**A crystal with a chosen band gap among crystals of three elements**

There are 13 crystals of three elements to choose from. We want one with a band gap of 5.744 eV, give or take 0.200 eV. We calculate one candidate at a time with HSEsol in VASP. The crystal structures were relaxed with PBEsol before these calculations. The table below gives the known mean atomic mass of every candidate.

| candidate | structure | mean atomic mass (u) |
|---|---|---|
| LiCuS2 | Pnnm | 34 |
| AlInTe2 | Pnma | 99 |
| Mg2Pt3O8 | R-3m | 59 |
| GaAlAs2 | R3m | 62 |
| HfSn3O8 | I-42m | 55 |
| CuRhO2 | R-3m | 50 |
| MgHg3S4 | Pm | 94 |
| La3InO | Pm-3m | 110 |
| CsMgF3 | cubic perovskite | 43 |
| In6TeO12 | R-3 | 53 |
| CaSb2O6 | P-31m | 42 |
| Mg4SO3 | Pm-3m | 22 |
| ScTaO4 | P2/c | 48 |

The choice was guided by earlier results for crystals of three elements. In that group, those with a higher mean atomic mass mostly have a smaller band gap.

The search begins with AlInTe2. Its band gap is 0.160 eV. Since the result is too low, we look for a lower mean atomic mass. CsMgF3 has 43 u. Its result is 8.953 eV. A linear estimate from the last two results gives a mean atomic mass of about 63 u. GaAlAs2 is the closest of the remaining candidates, with 62 u. It gives 1.814 eV. From the last two results, a straight line suggests a mean atomic mass near 52 u. We take In6TeO12, whose mean atomic mass is 53 u. The result is 2.574 eV. That value is too low. We move to a lower mean atomic mass and take ScTaO4, whose mean atomic mass is 48 u. The result is 5.684 eV. That matches the target of 5.744 eV within the tolerance. The search ends with this crystal.